Which of 12 films with (010) faces that contain nitrogen has a band gap of 1.373 eV, within 0.100 eV? Band gap is calculated one candidate at a time with PBEsol in GPAW. Mean nearest-neighbour distance for each candidate, from earlier calculations:

| candidate | crystal structure | film | mean nearest-neighbour distance (Å) |
|---|---|---|---|
| HfTaCrN3(010) | Imm2 | 8.7 Å | 2.09 |
| InAlN2(010) | Pna2_1 | 16.6 Å | 1.94 |
| NaNO2(010) | Imm2 | 8.1 Å | 1.54 |
| RbC2N3(010) | Pbcm | 9.8 Å | 1.48 |
| ZnGeN2(010) | Pna2_1 | 16.0 Å | 1.89 |
| YScInN3(010) | Imm2 | 7.0 Å | 2.27 |
| Y4InN5(010) | Immm | 7.3 Å | 2.34 |
| Hf3TiN2(010) | Amm2 | 11.2 Å | 2.15 |
| HfGeN2O(010) | Cc | 12.3 Å | 1.83 |
| Ge2PNO(010) | Cc | 12.4 Å | 1.90 |
| ZrSiN2F2(010) | Fdd2 | 7.4 Å | 1.75 |
| Ti2CN(010) | Pmmn | 6.4 Å | 2.07 |

For films with (010) faces that contain nitrogen, earlier results link a larger mean nearest-neighbour distance mostly to a smaller band gap, which guides the next choice.

Beginning with ZrSiN2F2(010), the result is 2.707 eV. To bring the result down, Ti2CN(010) was tried, having a larger mean nearest-neighbour distance of 2.07 Å. It gives 0.000 eV. The last two results, joined by a straight line, reach the target at a mean nearest-neighbour distance of approximately 1.91 Å. The next candidate is therefore Ge2PNO(010) (1.90 Å), giving 1.303 eV. It is within tolerance, so this is the crystal sought.